Candidates from a set of 10 crystals of space group R-3m that contain platinum are calculated one at a time with PBEsol in Quantum ESPRESSO, until one shows a maximum atomic spin moment of 0.8 μB within 0.1 μB. Earlier calculations provide the density of states near the Fermi level for every candidate, as the following table shows.

```
candidate   DOS within 0.2 eV of the Fermi level (states/eV per atom)
FePt3                                                            0.97
Co2PtRh                                                          1.20
AlCo4Ni2Pt                                                       1.36
Ni3Pt                                                            1.58
Fe3Pt                                                            0.89
MnFeCo3Pt3                                                       0.98
FeNi2Pt                                                          1.03
Co2Ni2Pt                                                         1.21
CoNi6Pt                                                          1.58
FePt                                                             0.76
```

We rely on earlier results for crystals of space group R-3m that contain platinum, in which a higher density of states near the Fermi level mostly accompanies a smaller maximum atomic spin moment, to select among the candidates.

A first calculation for MnFeCo3Pt3 gives 3.0 μB.

This is too high, so we turn to a crystal with a higher density of states near the Fermi level: Ni3Pt, with 1.58 states/eV per atom, gives 0.8 μB.

With this result, the search finds the crystal that matches the target of 0.8 μB.